# Target minimum direct gap in crystals that contain sulfur: candidate search

Which of 9 crystals that contain sulfur has a minimum direct gap of 2.29 eV, within 0.08 eV? The minimum direct gap is calculated with PBE+D4 in VASP for one candidate at a time. The formation energy of each candidate is known from earlier calculations:

| candidate | formation energy (eV/atom) |
|---|---|
| Na2S (P6_3/mmc) | −1.023 |
| Na2S (antifluorite) | −1.111 |
| MgHgS2 (P3m1) | −0.863 |
| AlBiS3 (P3m1) | −0.733 |
| ZnHgS2 (P3m1) | −0.507 |
| AlGaIn2S6 (P-6m2) | −0.730 |
| Na6S2ClO8F (Fm-3m) | −2.011 |
| Al5CuS8 (F-43m) | −1.139 |
| CdHgS2 (P3m1) | −0.440 |

Earlier results for crystals that contain sulfur show that those with a higher formation energy mostly have a smaller minimum direct gap. This guides the choice of candidates. ZnHgS2 is calculated first: 0.45 eV. Below target. Na2S (antifluorite), whose formation energy is lower at −1.111 eV/atom, gives 2.53 eV. Linear estimate: target at formation energy ≈ −1.041 eV/atom. The closest remaining candidate, Na2S (P6_3/mmc) at −1.023 eV/atom, gives 1.77 eV. In total, three runs were made. The wanted formation energy was expected between −1.111 eV/atom and −1.023 eV/atom, judging by the results and the rule that directed the search. The untried candidates all lie outside this range. The closest result belongs to Na2S (antifluorite): 2.53 eV.